We have 12 crystals of space group R3m. We want one whose transverse speed of sound is 1.016 km/s, give or take 0.100 km/s. The transverse speed of sound comes from MACE-MPA-0 calculations in MACE, one crystal after another.

We already have the mean atomic mass for all candidates. They are listed here.

```
candidate    mean atomic mass (u)
Al4Bi3AsO12                  50.1
MgZn4SeS4                    49.3
HfSn3Se4S4                   81.6
Co3NiRu3                     77.0
AlNiCu2                      53.2
RbLuAsI                     115.6
Cd2AgAuSb2                  128.9
Ti2Nb2VN5                    40.3
GaInSbN                      80.1
Ge2PbC                       91.1
Al8SbP7                      34.7
GeS                          52.3
```

Earlier results for crystals of space group R3m give a useful rule. A higher mean atomic mass mostly comes with a lower transverse speed of sound. So the mean atomic mass guides the choice.

1. We start with GeS. The result is 2.215 km/s.
2. Above the target. Next candidate: Ge2PbC, with a higher mean atomic mass of 91.1 u. Result: 1.808 km/s.
3. This is too high. So the next crystal should have a higher mean atomic mass. We take RbLuAsI, with mean atomic mass 115.6 u. It gives 1.083 km/s.

This crystal meets the target of 1.016 km/s. The search ends after three runs.